Among 10 crystals of three elements, one with a shear modulus of 27.09 GPa is sought. The tolerance is 3.00 GPa. Candidates are calculated one after the other with MACE-MPA-0+D3(BJ) in MACE. Each candidate already has a calculated formation energy. The values are as follows.

| candidate | formation energy (eV/atom) |
|---|---|
| NiIBr (R3m) | -0.5091 |
| Al6Se5S (Cm) | -0.7036 |
| Ba2Ta2O7 (Fd-3m) | -3.0547 |
| VSnS4 (P3m1) | -0.6452 |
| Zr3Ge3N8 (Imm2) | -0.7061 |
| SiBiTe3 (P-31m) | -0.1833 |
| MgSiO3 (R32) | -2.8695 |
| Y3GaO6 (R3) | -3.2775 |
| HfSnO4 (Pmn2_1) | -2.8377 |
| Bi3SbS6 (R-3m) | -0.4523 |

Earlier results for crystals of three elements show a trend. Those with a higher formation energy mostly have a lower shear modulus. This guides the choice. The rule applies only to crystals of three elements.

1. The search starts with HfSnO4. The result is 94.15 GPa.
2. The result is too high. Next comes VSnS4, with a higher formation energy of -0.6452 eV/atom. Its value is 17.95 GPa.
3. The last two results suggest, on a straight line, a formation energy of about -0.9082 eV/atom. The nearest candidate still open is Zr3Ge3N8 (-0.7061 eV/atom). Its result is 63.13 GPa.
4. Too high. The next pick is Al6Se5S, whose formation energy is higher, at -0.7036 eV/atom. The result is 21.76 GPa.

No crystal was found. By the guiding rule, the formation energy should lie between -0.7061 eV/atom and -0.7036 eV/atom. None of the remaining candidates has a formation energy in that window. The nearest value was 21.76 GPa, for Al6Se5S. The target was 27.09 GPa.